# Search for the share of Nb replaced by Zr that gives ScTaNb2Re2 (Imm2) a target distance to the site's neighbours

At which share of Nb replaced by Zr does ScTaNb2Re2 (Imm2) have a distance to the site's neighbours of 2.69 Å? A deviation of up to 0.01 Å is accepted. The search uses PBE calculations run in the unnamed plane-wave code. The set of accessible settings is limited to 0, 8.33, 12.5 and 25 %.

The first setting is 12.5 %. It yields 2.74 Å.

The result lies above the target. The direction of change is not yet known. A second run follows at 0 %. It gives 2.69 Å.

This value is within the tolerance around the target of 2.69 Å. The search is complete after two runs.